**The lattice parameter a of NbMoN2 (P-6m2) as a function of pressure**

We want to find the pressure at which NbMoN2 (P-6m2) has a lattice parameter a of 2.9149 Å, to within 0.0020 Å. The calculations use MACE-MPA-0 in MACE. Keep in mind that the runs are limited to 0, 5, 10, 15 and 20 GPa.

Starting at 5 GPa, we obtain 2.9390 Å. So far the result is too high. We know that pressure usually shortens the lattice parameters. That points us to 15 GPa, and this run gives 2.9141 Å. That is within the tolerance, so the search ends here after two runs. Interpolated between the runs, the setting for exactly 2.9149 Å comes out near 14.68 GPa.